This section identifies which of 11 crystals that contain rhenium has a volume per atom of 18.1 Å³, within 0.2 Å³. The volume per atom is calculated for one candidate at a time with PBE+D3(BJ) in VASP.

The table below lists the candidates together with their known mean atomic mass.

```
candidate     structure  mean atomic mass (u)
ReW3Se4S4           R3m                    98
NbReTe2Se2         P3m1                   115
Re4Te3Se2S3        P3m1                   115
Re3WSe4S4           R3m                    99
ReTeS              P3m1                   115
HfReSe2S2         P-6m2                    98
Ta2ReMoTe4S4         Pm                   107
ReW2MoS8           Imm2                    76
Re2SeS3            P3m1                    91
ReMoSe4            Pmma                   100
ReWTe4               Pm                   147
```

Earlier results for crystals that contain rhenium show that those with a higher mean atomic mass mostly have a larger volume per atom. This trend guides the choice of candidates. For the first candidate, ReWTe4, the calculation gives 24.7 Å³. A result above the target calls for a crystal with a lower mean atomic mass. The next candidate, Re2SeS3 (91 u), gives 17.4 Å³. This is too low, so a crystal with a higher mean atomic mass is taken next: ReW3Se4S4, whose mean atomic mass is 98 u. It gives 18.2 Å³. The result matches the target of 18.1 Å³ within the tolerance, so this is the crystal that was looked for.